The goal is the biaxial strain in the (100) plane at which NaLiMg2F6 (Amm2) has an in-plane stress of 1.380 GPa, to within 0.300 GPa. Each run uses r2SCAN in VASP. Runs are possible only at -2, -1, +1 and +2 %.

Start at +2 %. This gives 2.757 GPa. The result is too high, and more stretching needs more tensile stress. So -1 % is the next setting. It yields -1.661 GPa.

The linear estimate from the last two runs is about +1.1 %. We take +1 %, the nearest available, and obtain 1.444 GPa. That is within the tolerance, so no further run is needed. Total: three runs.